For ZnSe2C2 (Pc), the pressure is varied until the density reaches 5.794 g/cm³ within 0.030 g/cm³. All runs use PBEsol in GPAW. Calculations can be performed at 0, 2, 4, 6 and 8 GPa only.

A first calculation at 0 GPa gives 5.454 g/cm³.

The current value is too low. Since pressure raises the density, the next run uses 4 GPa, which gives 5.775 g/cm³. This is within the tolerance of the target, and the search ends after two runs.